The task here is to pick out, from 10 crystals that contain tellurium, one with an effective electron mass of 2.15 mₑ to within 0.07 mₑ. The effective electron mass is calculated one crystal after another, using HSE06 in the unnamed code.

For each candidate, the band gap from earlier calculations is as follows.

```
candidate	structure	band gap (eV)
GaInHgTe4	I-4	1.4
MgHgTe2	I-42d	1.6
Li3VTe4	P-43m	1.8
SrMnTeO6	P312	4.0
TeSeO6	R-3	2.7
PbTe	rock salt	1.2
Zn2GaAgTe4	I-42m	1.6
Zn2AlAgTe4	I-42m	2.0
Zn2AlAuTe4	I-42m	1.6
GaAgHg2Te4	I-42m	0.6
```

Past results on crystals that contain tellurium point one way. A larger band gap usually comes with a larger effective electron mass, and that helps decide what to try.

1. First candidate: PbTe. Its effective electron mass comes out at 0.14 mₑ.
2. That's too low, so next is a crystal with a larger band gap: SrMnTeO6, at 4.0 eV. It gives 2.11 mₑ.

Done. SrMnTeO6 comes out at 2.11 mₑ, within range of 2.15 mₑ. That took two runs.